Setting the biaxial strain in the (100) plane to reach a target band gap in Al3InSb4 (Pmm2)

This section finds the biaxial strain in the (100) plane that gives Al3InSb4 (Pmm2) a band gap of 0.80 eV, within 0.01 eV. All runs used PBE+D3(BJ) as implemented in CP2K. Only -2.25, -1.5, -0.75 and 0 % are available as settings for the runs.

The run at 0 % gives 0.89 eV. The result of the first run was too high. That run used a setting at the end of the range, so only one side was left to search. With -1.5 %, the value was 0.80 eV. This lies within the tolerance, which ends the search after two runs.